The aim is to determine the biaxial strain in the (11-20) plane at which the volume per atom of BaSrO2 (R-3m) reaches 19.82 Å³ to within 0.05 Å³. The question is addressed through calculations with PET-OMat-S in UPET 0.3.1. Runs were possible at -3.6, -2.4, -1.2 and 0 % only, and the discussion below is confined to these settings.

At -1.2 %, the initial calculation yields a value of 19.49 Å³. At 0 %, the calculation gives 19.81 Å³. This setting was selected because the preceding value was too low and because stretching a crystal usually gives it more volume. This is sufficiently close to the target value of 19.82 Å³, and the search ends here.